**Which of the films that contain lithium has the wanted minimum direct gap?**

Among 8 films that contain lithium, we look for one with a minimum direct gap of 5.4 eV, within 0.1 eV. The minimum direct gap is calculated with PBE using the unnamed plane-wave code, for one candidate after another. We begin with what is already known. Earlier calculations provide the mean nearest-neighbour distance for every candidate, and these values are collected here.

| candidate | crystal structure | film | mean nearest-neighbour distance (Å) |
|---|---|---|---|
| Li3AgBrCl3(100) | I4mm | 12.9 Å | 2.48 |
| Ca4LiGaAs4(010) | Cm | 4.2 Å | 2.63 |
| Li4CuAgSb2(11-20) | R3m | 4.6 Å | 2.64 |
| Na3LiI4(10-10) | R-3m | 6.5 Å | 2.91 |
| LiSbSe2(010) | P2_1/m | 8.6 Å | 2.61 |
| Li2ClF(11-20) | P3m1 | 14.2 Å | 1.96 |
| Li2S(110) | antifluorite | 10.1 Å | 2.42 |
| SrLiSbS3(001) | P2_1/c | 12.1 Å | 2.54 |

Earlier results for films that contain lithium show that those with a larger mean nearest-neighbour distance mostly have a smaller minimum direct gap, and this guides the choice of candidates.

The search starts with Li4CuAgSb2(11-20), which gives 0.4 eV.

Below the target: a smaller mean nearest-neighbour distance is needed, and Li2S(110), at 2.42 Å, gives 3.5 eV.

That is too low, so the next candidate should have a smaller mean nearest-neighbour distance: Li2ClF(11-20), at 1.96 Å. It gives 5.4 eV.

Since the result lies within the tolerance of the target, this is the crystal we were searching for.